# Selecting among crystals of space group Cm by minimum direct gap

The question to be answered is which of 13 crystals of space group Cm has a minimum direct gap of 0.9 eV, within 0.1 eV. The minimum direct gap is calculated for one candidate at a time with rev-vdW-DF2 in Quantum ESPRESSO.

Earlier calculations provide the volume per atom for every candidate, as given in the following table.

| candidate | volume per atom (Å³) |
|---|---|
| Mo4Te5S3 | 22.60 |
| Ge2Sb4Te5Se3 | 29.20 |
| Sr2Sn2As3Cl3 | 28.01 |
| ZrHfSe3S | 24.56 |
| Ge7SnSe8 | 24.06 |
| ZrHf2Se5S | 24.78 |
| B3PN2 | 9.69 |
| Ge2BiSb3Te8 | 31.55 |
| W2Se3S | 20.07 |
| WMoS4 | 17.95 |
| CdSn3O4 | 16.61 |
| MgSn3O4 | 15.95 |
| WMoTe2S2 | 22.30 |

For crystals of space group Cm, earlier results indicate that the minimum direct gap is mostly smaller where the volume per atom is larger. This trend is used in choosing the next candidate.

A first calculation is made for WMoS4, giving 1.6 eV. Since the result exceeds the target, the next candidate should have a larger volume per atom. Sr2Sn2As3Cl3 is chosen (28.01 Å³), and 0.7 eV is obtained. A straight-line estimate gives a volume per atom of approximately 25.77 Å³ for the target. Of the candidates left, ZrHf2Se5S lies nearest, at 24.78 Å³, and a value of 0.7 eV is found. A value below the target calls for a crystal with a smaller volume per atom. The choice falls on WMoTe2S2 (22.30 Å³), which yields 1.1 eV. The linear estimate from the last two results is a volume per atom of about 23.54 Å³. Since Ge7SnSe8, at 24.06 Å³, is the closest candidate remaining, it is calculated next, giving 0.9 eV. The search is concluded here, as this crystal gives the required value.